**Search over shear strain between [11-20] and [0001] for a given band gap in CdSe (wurtzite)**

For CdSe (wurtzite), the shear strain between [11-20] and [0001] that gives a band gap of 0.302 eV, within 0.004 eV, is sought here with LDA (VWN) in FLEUR MaX-R8.1. HSE06 was used beforehand to relax the crystal structures. Calculations can be carried out only at the following settings: 0, +2.25, +4.5 and +6.75 %.

The search starts at 0 %, which gives 0.322 eV. With the first run at the end of the available range and its result too high, all remaining candidates lie on one side. +4.5 % is tried next and gives 0.267 eV. Drawing a straight line through the last two results points to about +1.6 %. At +2.25 %, the nearest setting available, the result is 0.301 eV. The search is complete, since this value is within the tolerance.